For CdTe (rock salt), we searched for the share of Te replaced by S at which the volume per atom equals 21.5 Å³ to within 0.4 Å³, using PBEsol as implemented in GPAW. Runs could be performed only at 0, 25, 50, 75 and 100 %.

Starting at 50 %, we obtain 23.4 Å³.

This lies above the target. To learn in which direction the value changes, a second run was made at 100 %, giving 19.6 Å³.

The linear estimate based on the last two runs is about 75 %. At 75 %, the nearest setting available, the result is 21.6 Å³.

This is within the tolerance, so the search is complete.